At which biaxial strain in the (001) plane does the density of NbPS4 (I-4) come to 2.67 g/cm³, within a tolerance of 0.01 g/cm³? Calculations with PBE, carried out in SIESTA, are used to answer this. Runs were possible at -2, -1, 0, +1 and +2 % only, and the discussion below is confined to these settings.

As a starting point, the calculation at 0 % gives 2.70 g/cm³. At +2 %, the calculation gives 2.65 g/cm³. This setting was selected because the preceding value was too high and because stretching a crystal usually lowers its density. A straight line through the last two results reaches the target at about +1.2 %. The nearest available setting is +1 %, which gives 2.68 g/cm³. This is sufficiently close to the target value of 2.67 g/cm³, and the search ends here.